The question is which biaxial strain in the (110) plane gives CuAs2O4 (P4_2/mbc) a strain normal to the plane of −0.321 %, within 0.070 %. Runs at several settings with r2SCAN+D3(BJ) in VASP 6.6.1 answer it. For reference, the available settings are -1.5, -0.75, +0.75 and +1.5 %, and no others.

At −1.5 %, the first calculation yields 0.690 %.

It is known that a crystal that is stretched in a plane usually gets thinner across it. With the current value too high, the next setting to try is +0.75 %, which yields −0.302 %. The result meets the target within the tolerance, which ends the search after two runs.